We want to find the pressure at which TiSnS4 (P3m1) has a lattice parameter a of 3.515 Å, with a tolerance of 0.001 Å. To do this, we run PBE+D3(BJ) calculations in VASP at several settings. Runs were not possible at arbitrary settings. We could use 0, 0.5, 1, 1.5 and 2 GPa and no others.

The first run, at 0 GPa, gives 3.530 Å. The result so far is too high. Since pressure usually shortens the lattice parameters, the next setting should lie on the side that corrects this, so we ran 0.5 GPa, which gave 3.523 Å. From a linear estimate based on the last two runs, about 1.07 GPa should reach the target. The closest setting available is 1 GPa, giving 3.515 Å. The value is within the tolerance, which completes the search after three runs.